Using PBEsol in ABINIT, we look for the strain along [110] under uniaxial stress that brings the mean nearest-neighbour distance of ScN (rock salt) to 2.2209 Å, within 0.0020 Å. Runs are available at -3.6, -2.4, -1.2 and 0 % and at no other setting, so the answer must be one of these.

We begin at 0 %, which gives 2.2328 Å. The value so far is too high. Since stretching a crystal usually moves its atoms apart, we move to −2.4 %, which gives 2.2113 Å.

We fit a straight line to the last two runs and read off about −1.3 %. The run at −1.2 %, nearest to that, gives 2.2218 Å. That value lies close enough to the target, 2.2209 Å, and we stop after three runs.